The aim was to identify, among 10 crystals of two elements, a crystal whose elastic constant C33 is 83.9 GPa to within 10.0 GPa, with each candidate calculated in turn by SevenNet-0 in SevenNet 0.13.0. For each candidate, the table below gives the mean nearest-neighbour distance obtained in earlier calculations.

| candidate | structure | mean nearest-neighbour distance (Å) |
|---|---|---|
| Na2Zn | I4/mcm | 2.9944 |
| SnO2 | P4_2/mnm | 2.0917 |
| Ni2W3 | P4/mmm | 2.6535 |
| Nb7Cu6 | R-3m | 2.5832 |
| In2Co | I4/mmm | 2.7462 |
| AlN | wurtzite | 1.9011 |
| MoN | WC type | 2.1915 |
| InN | wurtzite | 2.1838 |
| Co3Cu2 | P-3m1 | 2.3530 |
| CrNi4 | I4/m | 2.4839 |

Earlier results for crystals of two elements show that those with a larger mean nearest-neighbour distance mostly have a lower elastic constant C33. This guides the choice among the candidates.

Calculated first, Co3Cu2 has an elastic constant C33 of 321.1 GPa. As the result is too high, In2Co was taken next because of its larger mean nearest-neighbour distance, 2.7462 Å, and it gives 85.1 GPa. With this result, the search has found the crystal it was looking for, after two runs.